Calculations with PBEsol, performed with GPAW, are used to establish at which strain along [001] under uniaxial stress the mean nearest-neighbour distance of TiMoN (I-4m2) comes to 2.0666 Å within 0.0007 Å. The settings open to calculation are restricted to -1, 0, +1 and +2 %.

At 0 %, the first run yields 2.0620 Å. Because the current result is too low and stretching a crystal usually moves its atoms apart, the search proceeds to +2 %. The value found there is 2.0693 Å.

A straight line through the last two runs reaches the target at about +1.3 %. The nearest available setting is +1 %, which gives 2.0671 Å. Since this falls within the tolerance, the search is complete, three runs having been made.